Finding a target longitudinal speed of sound among crystals of space group Pm that contain germanium

Target: a longitudinal speed of sound of 6.082 km/s, tolerance 0.060 km/s, among 11 crystals of space group Pm that contain germanium. The calculations use MACE-MPA-0 in MACE and treat one candidate at a time.

Each candidate already has a calculated mean nearest-neighbour distance. The values are these:

| candidate | mean nearest-neighbour distance (Å) |
|---|---|
| Ni2Pd2Si3Ge | 2.377 |
| Pt3IrSi2Ge2 | 2.472 |
| V5Ni4Pt4Ge3 | 2.502 |
| Co3PdSi3Ge | 2.305 |
| SiGe5Sb8 | 2.729 |
| Pd4SiGe3 | 2.503 |
| Pt4SiGe3 | 2.485 |
| CoNi2AuGe4 | 2.392 |
| CoPt3Si3Ge | 2.402 |
| NiPd2PtGe4 | 2.471 |
| CoNi3SiGe3 | 2.333 |

Among crystals of space group Pm that contain germanium, earlier results show that a larger mean nearest-neighbour distance mostly goes with a lower longitudinal speed of sound. This guides the choice.

The first candidate is CoNi2AuGe4, with a longitudinal speed of sound of 4.252 km/s.

The result falls short of the target. We move to a smaller mean nearest-neighbour distance and pick Co3PdSi3Ge (2.305 Å), which gives 6.057 km/s.

This crystal meets the target of 6.082 km/s. The search ends after two runs.